**Looking through crystals of space group I-4 that contain phosphorus for a suitable formation energy**

The question here is which of 9 crystals of space group I-4 that contain phosphorus has a formation energy of -0.172 eV/atom, within 0.010 eV/atom. The formation energy is calculated one candidate at a time with LDA in CP2K 2026.2. From previous calculations, the mean nearest-neighbour distance is known for all of the candidates. These values are collected in the table.

\begin{tabular}{lr}
\hline
candidate & mean nearest-neighbour distance (Å) \\
\hline
MgCdSi2P4 & 2.308 \\
Zn2GaPN4 & 1.775 \\
Ga4BiSb2P & 2.477 \\
Ga4SbAsP2 & 2.390 \\
MgCdPb2P4 & 2.535 \\
MgZnSiGeP4 & 2.297 \\
In4Sb2AsP & 2.620 \\
MgCdSn2P4 & 2.498 \\
BPS4 & 1.938 \\
\hline
\end{tabular}

Earlier results for crystals of space group I-4 that contain phosphorus show that those with a larger mean nearest-neighbour distance mostly also have a higher formation energy. This was used to guide the choice of candidates.

The first calculation is for MgCdPb2P4 and gives -0.014 eV/atom. Since the result is above the target, a crystal with a smaller mean nearest-neighbour distance is chosen next. This is MgCdSi2P4, whose mean nearest-neighbour distance is 2.308 Å, and it gives -0.306 eV/atom. The last two results give a straight line. The target lies at a mean nearest-neighbour distance of about 2.412 Å. Of the candidates left, Ga4SbAsP2 is closest (2.390 Å). It gives -0.308 eV/atom. Against the rule of thumb, Ga4SbAsP2 gives a value further from the target. So the mean nearest-neighbour distance is only a rough guide, and more candidates are tried. Since the result is below the target, a crystal with a larger mean nearest-neighbour distance is chosen next. This is MgCdSn2P4, whose mean nearest-neighbour distance is 2.498 Å, and it gives -0.175 eV/atom. Since this lies within the tolerance, this crystal is the one being searched for.